Goal: pick, from 10 crystals of two elements, a crystal with a Fermi velocity of 3.227 ×10⁵ m/s within 0.400 ×10⁵ m/s. The Fermi velocity comes from PW91 runs in Elk, one candidate at a time. These calculations use structures previously relaxed with r2SCAN.

Below, the table shows the mean atomic mass already available for all candidates.

| candidate | structure | mean atomic mass (u) |
|---|---|---|
| Ag2Pb | antifluorite | 141 |
| Y2C | R-3m | 63 |
| ScAg | CsCl type | 76 |
| CuAu | P4/mmm | 130 |
| CdAg | CsCl type | 110 |
| Y2Si | R-3m | 69 |
| LaAg | CsCl type | 123 |
| Y2B | R-3m | 63 |
| SnPb | P4/mmm | 163 |
| Al2Pb | antifluorite | 87 |

For crystals of two elements, earlier results link a higher mean atomic mass to a higher Fermi velocity in most cases, and the search follows this trend.

Starting with Y2Si, we obtain 2.409 ×10⁵ m/s.

Below target. Next comes Al2Pb, with a higher mean atomic mass (87 u), and the result is 8.899 ×10⁵ m/s.

From the last two results, a linear estimate gives a mean atomic mass of about 71 u. The closest candidate left is ScAg (76 u), which gives 4.309 ×10⁵ m/s.

After three runs, the search stops with no hit. The rule that guides it points to a mean atomic mass from 69 u to 76 u, and the remaining candidates all lie outside that window. Y2Si comes closest, with 2.409 ×10⁵ m/s.